Calculations with PBEsol in VASP are used to answer one question: at which pressure does Mn2SeO (R-3m) reach a maximum atomic spin moment of 3.545 μB, within 0.020 μB? Runs can only be made at 0, 5, 10 and 15 GPa.

A first calculation at 0 GPa gives 3.768 μB.

The first setting tried was the outermost one available. The value it produced was too high. Only one direction is left open. The next run uses 10 GPa and returns 3.554 μB. This is within the tolerance of the target, so the search ends after two runs.